# Searching crystals that contain potassium for a chosen band gap

This search goes through 11 crystals that contain potassium, calculating one band gap at a time with PBEsol in SIESTA, until one comes within 0.10 eV of 0.45 eV. Before these calculations, the structures had been relaxed with another method, r2SCAN. The following table shows the known mean atomic mass of each candidate.

| candidate | mean atomic mass (u) |
|---|---|
| KCu4Se3 (P4/mmm) | 66.27 |
| K2TaSbO6 (P4/mmm) | 47.69 |
| KNaMnCl6 (P312) | 36.64 |
| K2GaBO4 (F-43m) | 27.84 |
| CsKNb2O6 (P4/mmm) | 45.38 |
| CsKAl2F8 (P-4m2) | 31.50 |
| KNaNbBiO6 (F-43m) | 46.00 |
| KCdF3 (cubic perovskite) | 41.70 |
| K2PdCl4 (P4/mmm) | 46.63 |
| KLaHf2O6 (Fm-3m) | 63.10 |
| K3TaNb2O9 (Amm2) | 41.87 |

The choice of candidate is guided by earlier results for crystals that contain potassium, in which a higher mean atomic mass mostly came with a smaller band gap. The search starts with KCu4Se3, which gives 0.00 eV. Since the result is below the target, we look for a lower mean atomic mass. K2TaSbO6, at 47.69 u, gives 0.43 eV. The search ends with K2TaSbO6, whose value of 0.43 eV meets the target.